The task is to determine the pressure at which the minimum direct gap of Li2O (antifluorite) reaches 6.10 eV, within 0.04 eV. This is addressed by calculations with PBEsol in VASP. Calculations are available only at the following settings: 0, 2.5, 5 and 10 GPa.

The search begins at 5 GPa, which gives 5.74 eV. Since the result falls short of the target and the direction is not yet known, a further run is made at 0 GPa, giving 5.33 eV. Drawing a straight line through the two most recent results gives an estimate of about 9.4 GPa. At 10 GPa, the nearest setting available, the value is 6.09 eV. This meets the tolerance, and the search is complete after three runs.